Which of 8 crystals that contain scandium has a volume per atom of 12.70 Å³, within 0.10 Å³? The volume per atom is calculated for one candidate at a time. The calculations use r2SCAN+D3(BJ)-ATM in the unnamed plane-wave code.

The table lists the mean atomic mass of each candidate. These values are already known.

| candidate | structure | mean atomic mass (u) |
|---|---|---|
| Y2ScInN4 | C2/m | 49.2 |
| Sc3Al3In5BN12 | P31m | 40.4 |
| Ca2ScTaO6 | Fm-3m | 40.2 |
| Sc7InN8 | C2/m | 33.8 |
| ScAlGa2O6 | Cm | 30.7 |
| ScIn5N6 | P31m | 58.6 |
| ScAlO3 | R3c | 24.0 |
| YSc2N3 | Cmcm | 36.8 |

The choice is guided by earlier results. In crystals that contain scandium, the mean atomic mass and the volume per atom mostly rise together. A higher mean atomic mass points to a larger volume per atom.

First comes ScAlGa2O6. Its result is 10.71 Å³. The value is too low. The next crystal, Sc3Al3In5BN12, has a higher mean atomic mass: 40.4 u. It gives 12.86 Å³. A linear estimate points to a mean atomic mass of roughly 39.7 u. Of the remaining crystals, Ca2ScTaO6 is closest, with 40.2 u. The calculation gives 12.74 Å³. This is the crystal we were looking for.